Among 16 crystals of space group R-3m, the target is an effective electron mass of 0.60 mₑ to within 0.02 mₑ. Calculations use LDA in Quantum ESPRESSO and treat one candidate at a time. Lattice parameters and atomic positions were fixed at the values from a PBEsol relaxation.

For each candidate, the band gap is known from earlier calculations:

\begin{tabular}{lr}
\hline
candidate & band gap (eV) \\
\hline
ScInN2 & 1.783 \\
RbLaSe2 & 2.104 \\
SrCN2 & 2.946 \\
Ca6As3P & 0.848 \\
Li4NCl & 1.667 \\
CuScO2 & 2.171 \\
YScIn2N4 & 0.973 \\
CsNaH2 & 1.858 \\
ScGaN2 & 1.336 \\
YAlN2 & 0.584 \\
NaTlO2 & 0.593 \\
NaLaSe2 & 2.013 \\
Ba3Ta2O8 & 4.383 \\
Li9P2N & 0.943 \\
CdPbS2 & 0.652 \\
Li9PN2 & 0.971 \\
\hline
\end{tabular}

Among crystals of space group R-3m, a larger band gap has mostly gone with a larger effective electron mass in earlier results, and the search uses this as a guide.

Candidate 1, YAlN2, yields 0.31 mₑ.

To bring the value up, CuScO2 is chosen for its larger band gap of 2.171 eV. It yields 0.65 mₑ.

Joining the last two results by a straight line gives a band gap of roughly 1.938 eV. Among those left, NaLaSe2 is nearest at 2.013 eV. It yields 0.55 mₑ.

Below target, so the search moves to RbLaSe2, with a larger band gap (2.104 eV), and obtains 0.59 mₑ.

This value matches the target of 0.60 mₑ within the tolerance, so the search ends with this crystal.